### Which biaxial strain in the (10-10) plane brings the volume per atom of Ta2Zn4O9 (P-3c1) to its target value

We have been determining, by calculation with LDA in VASP, which biaxial strain in the (10-10) plane gives Ta2Zn4O9 (P-3c1) a volume per atom of 10.93 Å³ to within 0.02 Å³. The set of settings we were able to run comprises 0, +1, +2 and +3 % and nothing else.

Our starting point was 0 %, where the calculation gave 10.60 Å³. Since stretching a crystal usually gives it more volume, and the value found so far was too low, the search shifted to +2 %, where the result was 10.82 Å³. The last two runs, joined by a straight line, point to about +3.0 %. At +3 %, the nearest setting we could use, the calculation gave 10.94 Å³. That is close enough to the target of 10.93 Å³, and no further runs were needed.